### Finding a crystal with the wanted ionisation energy among films that contain gallium

Out of 12 films that contain gallium, I wanted one whose ionisation energy came to 7.350 eV within 0.080 eV. I ran HSE06@PBE calculations in GPAW, one candidate after another. The structures were not relaxed in these runs, as that had already been done with PBEsol.

I started from the band gap values that earlier calculations had produced for the candidates:

<table>
<tr><th>candidate</th><th>crystal structure</th><th>film</th><th>band gap (eV)</th></tr>
<tr><td>GaAuO3(010)</td><td>Cc</td><td>18.8 Å</td><td>2.73</td></tr>
<tr><td>Ga3InAs2P2(010)</td><td>Cm</td><td>10.0 Å</td><td>1.49</td></tr>
<tr><td>AlGa2P2N(100)</td><td>Imm2</td><td>5.4 Å</td><td>0.96</td></tr>
<tr><td>AlGaInAs3(010)</td><td>Imm2</td><td>6.2 Å</td><td>0.77</td></tr>
<tr><td>AlGaS3(100)</td><td>C2/m</td><td>15.1 Å</td><td>2.00</td></tr>
<tr><td>AlGa5N6(10-10)</td><td>P31m</td><td>4.8 Å</td><td>2.66</td></tr>
<tr><td>Ga2SeS2(010)</td><td>Cc</td><td>13.1 Å</td><td>2.44</td></tr>
<tr><td>Ga2AsP(11-20)</td><td>R3m</td><td>7.8 Å</td><td>1.71</td></tr>
<tr><td>AlGa2AsP2(11-20)</td><td>P3m1</td><td>3.9 Å</td><td>2.57</td></tr>
<tr><td>GaAs(110)</td><td>zinc blende</td><td>16.1 Å</td><td>1.48</td></tr>
<tr><td>Al2GaN3(100)</td><td>Cmc2_1</td><td>9.4 Å</td><td>3.94</td></tr>
<tr><td>AlGa2InO6(100)</td><td>–</td><td>13 Å, Al at the surface</td><td>3.67</td></tr>
</table>

For films that contain gallium, a larger band gap had mostly gone with a higher ionisation energy in earlier results. I chose candidates with that in mind. First I calculated Ga2SeS2(010). Its ionisation energy was 6.674 eV. That was too low, so I took a crystal with a larger band gap next: AlGa2InO6(100), with a band gap of 3.67 eV. It gave 7.880 eV. Since the value was too high, I went for AlGa5N6(10-10), with a smaller band gap of 2.66 eV. It came out at 6.428 eV. The result fell short, so the next pick was GaAuO3(010), which has a larger band gap (2.73 eV). That gave 7.302 eV. That was within the tolerance of the target, so this crystal was the one I was looking for.